### Selecting from crystals that contain arsenic by density

Sought here is a crystal among 17 crystals that contain arsenic with a density of 3.261 g/cm³, within 0.100 g/cm³. Values come from PBEsol in VASP 6.6.1, one candidate at a time.

Known values of mean atomic mass for the candidates are as follows.

| candidate | mean atomic mass (u) |
|---|---|
| Al4AsPN2 (I-42m) | 30 |
| In2AgAsSe2 (I-4m2) | 95 |
| AlGa3BiAs3 (Amm2) | 84 |
| Ga4AsPN2 (Pm) | 52 |
| Ga6AsN5 (P31m) | 47 |
| ZnSnAsP (I2_12_12_1) | 72 |
| Na2Mg2SbAs (Pmma) | 49 |
| Zr2Ru2AsP (P-6) | 82 |
| In6Sb4AsP (P3m1) | 107 |
| Al2In2AsN5 (R3m) | 43 |
| KAsO2 (Pbcm) | 37 |
| Mg2Ge2SbAs3 (C2) | 68 |
| Al2In3As3P2 (R3m) | 69 |
| Al2In2AsP3 (R3m) | 56 |
| In6SbAs4P (P3m1) | 95 |
| Ca3Cu3SbAsP (P-6) | 60 |
| InB2As3 (P3m1) | 60 |

Earlier results for crystals that contain arsenic show that those with a higher mean atomic mass mostly have a higher density. This guides the choice.

A first calculation, for ZnSnAsP, returns 5.094 g/cm³. Too high. Turning to a lower mean atomic mass, the next candidate is Al2In2AsN5 (43 u), which gives 5.462 g/cm³. Contrary to the rule of thumb, Al2In2AsN5 takes the result away from the target, showing that mean atomic mass is not the whole story. Searching continues. Since the result exceeds the target, Al4AsPN2 follows, with a lower mean atomic mass of 30 u, and yields 3.310 g/cm³. This is the crystal that was looked for. It meets 3.261 g/cm³, and the search needed three runs.